This search looks for the biaxial strain in the (100) plane at which the density of TiSi (Pnma) comes to 4.28 g/cm³, within 0.01 g/cm³, using r2SCAN in the unnamed plane-wave code. Our setup supports runs at -0.8, 0, +0.8 and +1.6 % only.

At -0.8 %, the first calculation yields 4.32 g/cm³.

The value so far is too high. Since stretching a crystal usually lowers its density, the search moves to 0 %, which gives 4.28 g/cm³. With the result inside the tolerance around the target of 4.28 g/cm³, the search finishes after two runs.